At which biaxial strain in the (0001) plane does the effective electron mass of Hf4SeS7 (P3m1) reach 0.425 mₑ, within 0.005 mₑ? We answer this with calculations using revPBE in VASP. All structures had first been relaxed with PBE+D3(BJ). The properties were then calculated with another method. Only the following settings can be used in a run: -2.25, -1.5, -0.75 and 0 %.

Run 1 is at 0 % and gives 0.523 mₑ. The result of the first run, made at the edge of the range of settings, was above the target. This leaves settings on one side only. Of these, −1.5 % is run next, with the result 0.455 mₑ.

The linear estimate from the last two runs is about −2.16 %. At −2.25 %, the nearest available setting, the result is 0.423 mₑ. This result is within the tolerance, and the search ends after three runs.

The runs described in this section appear in the table below, in the order in which they were carried out.

| strain (%) | electron mass (mₑ) |
|---|---|
| 0 | 0.523 |
| −1.5 | 0.455 |
| −2.25 | 0.423 |